Runs with PBE+D3(BJ) in GPAW were used to locate the share of Cl replaced by Br at which the volume per atom of ZrCl4 (P2/c) equals 30.581 Å³ to within 0.200 Å³. Runs are restricted to the following settings: 0, 37.5, 50, 75 and 100 %.

The first run is at 50 % and gives 29.946 Å³. The result lies below the target, so a second point is needed to find the direction. At 0 % the value is 27.240 Å³. This step took the value away from the target, so the next setting is 100 %, in the other direction. It gives 32.204 Å³. The straight line through the two most recent points crosses the target at about 67 %. Running at 75 %, the nearest option, gives 31.113 Å³. The search ends without a match. The results for 50 % and 75 %, which are adjacent settings, bracket 30.581 Å³, yet both miss the tolerance. Best is 75 % with 31.113 Å³, and interpolating linearly gives about 64 %.